The aim of this search is an effective electron mass of 0.68 mₑ within 0.03 mₑ among 15 crystals that contain phosphorus. The effective electron mass of each candidate was calculated individually with mBJ in VASP 6.6.1. The structures used here are those obtained from an earlier relaxation with PBEsol.

For reference, the candidates and their band gap, known from earlier calculations, are:

| candidate | structure | band gap (eV) |
|---|---|---|
| InP | wurtzite | 1.71 |
| BPO4 | I-4 | 10.20 |
| Li2MgPbAsPO8 | P3 | 6.01 |
| BaMg2P2 | P-3m1 | 1.84 |
| Al3InAs2P2 | Pmm2 | 1.85 |
| B8P7N | P3m1 | 1.48 |
| B3SbAsP | P3m1 | 0.91 |
| Al10Sb3As2P5 | Pm | 1.33 |
| In3SbP2 | I-4m2 | 0.72 |
| B3P2N | Imm2 | 1.48 |
| CdPO3 | R3 | 2.81 |
| Al5As3P2 | R3m | 2.10 |
| InP | zinc blende | 1.62 |
| Ni3P2O8 | P2_1/c | 4.93 |
| PbPS3 | P2_1/c | 2.95 |

In earlier results for crystals that contain phosphorus, the ones whose band gap is larger mostly have an effective electron mass that is larger. This trend, which I apply only within crystals that contain phosphorus, guided the choice.

The first candidate is Al3InAs2P2, whose effective electron mass comes out as 0.33 mₑ. The value is below the target. Moving to a larger band gap, I calculated PbPS3, whose band gap is 2.95 eV, and found 0.67 mₑ. With this result, the crystal meets the target value 0.68 mₑ, and no further candidates were needed.